**Search for the share of Li replaced by Cs that gives LiF (rock salt) the wanted mean nearest-neighbour distance**

For LiF (rock salt), the share of Li replaced by Cs was sought at which the calculated mean nearest-neighbour distance equals 2.594 Å within 0.050 Å. All runs used optB88-vdW in CP2K. At 0, 25, 50, 75 and 100 %, and at no other setting, runs could be performed.

The search begins at 0 %, where the result is 2.025 Å.

The first run was made at one end of the available range, and its result was too low. Only settings on one side of it therefore remain, and the next run uses 25 %, which gives 2.593 Å. At 25 %, the value of 2.593 Å agrees with 2.594 Å within the tolerance.